The question is at which pressure the volume per atom of V2O3 (R-3m) reaches 15.11 Å³, within 0.20 Å³. Calculations with PBE in SIESTA provide the answer. Only the settings 0, 2, 4 and 8 GPa can be examined, as the runs are restricted to these values.

The value obtained at 0 GPa, the starting point, is 18.46 Å³. Because pressure lowers the volume per atom, a result that is too high points to the side of the range where 4 GPa lies, and the run at that setting gave 16.61 Å³.

Drawing a straight line through the last two points suggests a setting of about 7.2 GPa. The calculation at 8 GPa, the nearest possible value, gives 15.12 Å³. That result falls within the tolerance, which brought the search to an end.